Task: among 11 crystals of two elements, find one with an elastic constant C33 of 62.2 GPa ± 7.0 GPa. Each candidate is calculated separately with PBE+D3(BJ) in CP2K 2026.2. Table: mean nearest-neighbour distance of each candidate, from earlier calculations.

| candidate | structure | mean nearest-neighbour distance (Å) |
|---|---|---|
| LiCl | wurtzite | 2.3451 |
| Sn3N4 | P6_3/m | 2.0453 |
| In2Te5 | I4/m | 2.8756 |
| SrAu2 | P6/mmm | 2.9440 |
| Li3Ag | P6_3/mmc | 2.7454 |
| Ag2Bi3 | P-3m1 | 3.0236 |
| CdS | wurtzite | 2.5511 |
| Ge3C | P3m1 | 2.1561 |
| InSb | wurtzite | 2.8410 |
| InN | wurtzite | 2.1779 |
| AuSn | NiAs type | 2.8394 |

Guide for the choice: in earlier results for crystals of two elements, the elastic constant C33 was mostly lower where the mean nearest-neighbour distance was larger.

The calculation for InSb, the first candidate, yields 82.8 GPa. Above the target. Next is SrAu2, whose mean nearest-neighbour distance is larger at 2.9440 Å, with a result of 54.0 GPa. Linear estimate: mean nearest-neighbour distance ≈ 2.9147 Å. Closest remaining candidate: In2Te5, at 2.8756 Å. Result: 58.6 GPa. The crystal fits the target 62.2 GPa. The search is finished.